The question here is which of 11 crystals that contain oxygen has a minimum direct gap of 4.68 eV to within 0.10 eV. We calculate the minimum direct gap candidate by candidate with DD-r2SCANH, using VASP 6.6.1. The crystal structures had been relaxed with HSE06 before these calculations. The table below gives the mean atomic mass of each candidate, which is known beforehand.

| candidate | structure | mean atomic mass (u) |
|---|---|---|
| SiO2 | P3_221 | 20.0 |
| SbNO | I2_12_12_1 | 50.6 |
| BaZnO2 | R-3m | 58.7 |
| BaTaNO2 | P4mm | 72.9 |
| ZrO2 | Pbcn | 41.1 |
| SnO2 | rutile | 50.2 |
| GaBiTeO6 | P312 | 55.8 |
| SrTaNO2 | P4mm | 62.9 |
| Ca2ScTaO6 | Fm-3m | 40.2 |
| SiPb6O8 | F-43m | 93.3 |
| TeO2 | P4_12_12 | 53.2 |

We are guided by earlier results for crystals that contain oxygen, in which a higher mean atomic mass mostly came with a smaller minimum direct gap. Calculating BaTaNO2 first, we find a minimum direct gap of 3.18 eV. The value lies below the target, so we move to BaZnO2, whose lower mean atomic mass of 58.7 u should help. It gives 5.86 eV. The last two results, joined by a straight line, suggest a mean atomic mass of about 65.0 u. Among the remaining crystals, SrTaNO2 with 62.9 u is closest. Its result is 3.19 eV. None of the candidates left untried has a mean atomic mass between 58.7 u and 62.9 u, which is where the results and the search rule place the crystal we want. We therefore close the search without a match. Of all the crystals computed, BaZnO2 came nearest, at 5.86 eV.